**Matching a target density in MgZnO2 (R-3m) by varying the biaxial strain in the (0001) plane**

For MgZnO2 (R-3m), a density of 4.942 g/cm³ is wanted, within 0.020 g/cm³. The biaxial strain in the (0001) plane that gives it is found from optB88-vdW calculations in SIESTA. Calculations can be carried out at -2.4, -1.2, 0, +1.2 and +2.4 %, and at no other settings.

The starting point is +1.2 %. There, 5.040 g/cm³ is found. The present value is too high. The side to search is set by a known relation: stretching a crystal usually lowers its density. Accordingly +2.4 % is used. It yields 4.955 g/cm³. The tolerance is met, so no further runs are needed.